The aim is to find the biaxial strain in its plane at which the ionisation energy of Ge2TeSe (single layer) reaches 4.604 eV, within 0.010 eV. This is determined by calculations with r2SCAN in GPAW 26.7.0. The crystal structures used here had previously been relaxed with r2SCAN+rVV10. Calculations are available only at 0, +0.5, +1 and +2 %.

The search was started at 0 %, where a value of 4.317 eV was obtained. The first run was made at the extreme end of the available settings, and its result was too low. Only settings on one side therefore remain, and +1 % was taken next. It gave 4.462 eV. A straight line through the last two runs reaches the target at about +1.98 %. The nearest available setting, +2 %, gave 4.601 eV. This is within the tolerance of the target, and the search was ended after three runs.